Pressure as a means of setting the mean nearest-neighbour distance of Si7Ge (Cm)

We determine the pressure at which the mean nearest-neighbour distance of Si7Ge (Cm) reaches 2.3425 Å to within 0.0008 Å, using PBEsol calculations in the unnamed plane-wave code. No settings other than 0, 0.5, 1, 1.5 and 2 GPa were included in the calculations.

The search begins at 0 GPa, where the value is 2.3548 Å. The result to date is too high. It is established that pressure usually brings the atoms closer together, so the search continues with 0.5 GPa, for which a value of 2.3506 Å is obtained. A linear estimate from the two latest runs gives approximately 1.46 GPa. Running at the nearest available setting, 1.5 GPa, yields 2.3425 Å. This value meets the target within the tolerance, and no further calculations are required.